One at a time, candidates from 10 crystals of four elements are calculated with PBEsol in the unnamed code, until one shows a mean nearest-neighbour distance of 2.084 Å within 0.020 Å.

For each candidate, the mean atomic mass is already known:

\begin{tabular}{lrr}
\hline
candidate & structure & mean atomic mass (u) \\
\hline
Sr2LaTaO6 & Pmm2 & 59.11 \\
TaSn2BiO6 & P4/mmm & 72.33 \\
Sr2ZrTiO6 & Fm-3m & 41.03 \\
Nb4Al2CN & P-3m1 & 56.45 \\
Al2Cu2Te3S & C2 & 74.49 \\
V2Mo2Si7Ge & Cm & 46.92 \\
TaWMoP3 & P3m1 & 92.28 \\
Ni5Cu4Pd3Sn4 & Pmmm & 83.86 \\
Li2Ga2SeS3 & C2 & 41.06 \\
AlAsN2O & Cc & 29.18 \\
\hline
\end{tabular}

Among crystals of four elements, a higher mean atomic mass has mostly gone with a larger mean nearest-neighbour distance in earlier results, and the search uses this as a guide. The search starts with TaSn2BiO6, whose mean nearest-neighbour distance comes out as 2.215 Å. To bring the value down, a crystal with a lower mean atomic mass is chosen: Sr2LaTaO6, at 59.11 u. It gives 2.091 Å. This crystal is the one that was looked for, so the search ends after two runs.